# ScGa3O6 (Cm): finding the biaxial strain in the (001) plane that gives the wanted band gap

We want the band gap of ScGa3O6 (Cm) to be 2.540 eV, give or take 0.020 eV. The setting we change is the biaxial strain in the (001) plane. Each run is a PBE calculation in CP2K. The calculations can be done at -3.6, -2.4, -1.2 and 0 %. No other settings are available.

The first try is at 0 %, and it gives 2.401 eV. The first run sat at one end of the settings, and the value was too low. There is nowhere to go but the other way. So the next run uses −1.2 %, which gives 2.533 eV. Good, that is within the tolerance. No more runs are needed.